Which biaxial strain in the (0001) plane gives Si3N4 (P31c) a band gap of 5.915 eV? The tolerance is 0.030 eV. Runs with HSE06@PBE in GPAW settle this. The crystal structures had been relaxed beforehand with PBE. Only the settings -1, 0, +1 and +2 % are available for runs.

At +2 % the result is 5.696 eV. The opening run used the extreme setting at one end. Its value lay below the target. The remaining candidates all lie on one side of it. Of these, 0 % comes next. It yields 6.098 eV. A linear estimate from the last two runs puts the target near +0.9 %. The run is made at +1 %, the closest setting. The result is 5.899 eV. This is close enough to the target. No further runs are needed.